The aim of this part was to find the biaxial strain in the (10-10) plane at which the mean nearest-neighbour distance of KIn9Co2 (P6/mmm) reached 2.759 Å, within 0.003 Å. To answer this, calculations were run with r2SCAN in VASP 6.6.1. For this question, the available settings were -3, -1.5, 0, +1.5 and +3 %, and each run used one of these values.

The first setting tried was 0 %, and the result was 2.787 Å. At this point the value was too high. From physics, stretching a crystal usually moves its atoms apart. Following this, -3 % was run next and gave 2.753 Å. With the target between the results at -3 % and 0 %, the next setting was -1.5 %, between those two. The run gave 2.770 Å. The search ended without a suitable setting. The target of 2.759 Å lay between the results for -3 % and -1.5 %, which are neighbouring settings, but neither result was within the tolerance. The closer one was -3 %, with 2.753 Å, and a straight line between the two results reached the target at about -2.5 %.

The table below gives every run that was made, in the order in which it was done.

| strain (%) | mean nearest-neighbour distance (Å) |
|---|---|
| 0 | 2.787 |
| -3 | 2.753 |
| -1.5 | 2.770 |